Which of 10 crystals that contain sulfur has a band gap of 1.34 eV, within 0.06 eV? We calculate the band gap one candidate at a time with WC in Quantum ESPRESSO. Before the calculations, the structures were relaxed using PBEsol. We list the known mean atomic mass for each candidate here.

| candidate | structure | mean atomic mass (u) |
|---|---|---|
| NaTaSO2 | P4/mmm | 54 |
| ZrSnSe2S2 | C2 | 72 |
| MgS | P6_3mc | 28 |
| Cu2SeS | P3m1 | 60 |
| Cd2SeS | P-4m2 | 84 |
| Hg5Se4S | R3m | 135 |
| ZnS | P6_3/mmc | 49 |
| Zn3CdSeS3 | R3m | 60 |
| ZnCd2SeS2 | P3m1 | 72 |
| CdCu3S4 | P3m1 | 54 |

Among crystals that contain sulfur, a higher mean atomic mass has mostly gone with a smaller band gap in earlier results. We use this to pick candidates.

The first candidate is Cd2SeS, with a band gap of 0.62 eV. The value is too low, and Cu2SeS, having a lower mean atomic mass of 60 u, is therefore examined. It gives 0.00 eV. For Cu2SeS, the value went the wrong way despite its mean atomic mass, which shows that other factors matter too. The search goes on. Since the value falls short, we try MgS, whose mean atomic mass is lower at 28 u. It gives 3.29 eV. The last two results point, on a straight line, to a mean atomic mass of about 47 u. The nearest remaining crystal is ZnS, with 49 u, giving 1.54 eV. The result is above the target. Next is NaTaSO2, with a higher mean atomic mass of 54 u, giving 1.34 eV. With this result the crystal meets the target of 1.34 eV, and we stop after five runs.